GaSe (single layer): finding the right biaxial strain in its plane for a target film height

Here's the question. At what biaxial strain in its plane does the film height of GaSe (single layer) reach 4.830 Å, within 0.006 Å? We answer it with MACE-MPA-0+D3(BJ) calculations in MACE 0.3.16. We can't pick any setting we like. We can run at -1.2, 0, +1.2 and +2.4 %, and only there.

At +1.2 %, the result is 4.778 Å. That's our starting point. We're below the target. Which way to move? One run can't say. So we try 0 %, and get 4.812 Å. The value moved toward the target but stopped short. So we try −1.2 %, further along. It gives 4.844 Å. We cannot meet the target of 4.830 Å with any setting. The two neighbours −1.2 % and 0 % bracket it. Each one misses. The closer one is −1.2 %, at 4.844 Å. Straight-line interpolation gives about −0.7 %.